### SiGe (P3m1): setting the minimum direct gap by adjusting the strain along [0001] under uniaxial stress

The question was at which strain along [0001] under uniaxial stress the minimum direct gap of SiGe (P3m1) reaches 0.597 eV, to within 0.010 eV. I've tried to answer it with SCAN calculations in GPAW. Bear in mind that the only settings available for runs are -0.75, 0, +0.75 and +1.5 %.

To begin with I did a run at 0 % and got 0.671 eV. Since the result is above the target and one run says nothing about the direction, I ran a second calculation at +0.75 %, which came to 0.739 eV. Fitting a straight line to the last two runs points to about -0.82 %. The run at -0.75 %, as close to that as the settings allow, gave 0.603 eV. That falls within the tolerance, so no further runs were needed.